# Finding the thickness of a film with (100) faces at which Sc2AlIn2N5 (C2/m) reaches a target work function

The aim of this numerical experiment is to find the thickness of a film with (100) faces at which the work function of Sc2AlIn2N5 (C2/m) reaches 4.721 eV, within 0.008 eV, using PBE calculations in SIESTA. All calculations start from crystal structures that had been relaxed beforehand with r2SCAN. Within the present set of calculations, the setting can take only the values 4.6, 9.1, 13.7 and 18.3 Å, and values in between are not accessible.

At 18.3 Å, the starting point of the search, the result is 4.784 eV. With the first run placed at the outermost setting and its result above the target, every remaining candidate lies on one side. The next step is 9.1 Å, and it gives 4.723 eV. Since this falls inside the tolerance, the search ends, after two runs in total.